We asked at which thickness of a film with (100) faces the mean nearest-neighbour distance of NiPdSi2 (Pmn2_1) reaches 2.279 Å, to within 0.001 Å, and answered this with r2SCAN calculations in the unnamed code. Only the settings 5.1, 6.8, 8.5 and 10.2 Å are accessible in these calculations.

We started at 10.2 Å, which gives 2.296 Å. Because the first run was made at an extreme setting and its value came out too high, the search can move in one direction only. With 8.5 Å, the result is 2.293 Å.

The last step went in the right direction but not far enough, so the next run goes further, to 6.8 Å. It gives 2.281 Å. Moving in the same direction, but further, to 5.1 Å, gives 2.279 Å. This value is close enough to the target of 2.279 Å, and no further runs are needed.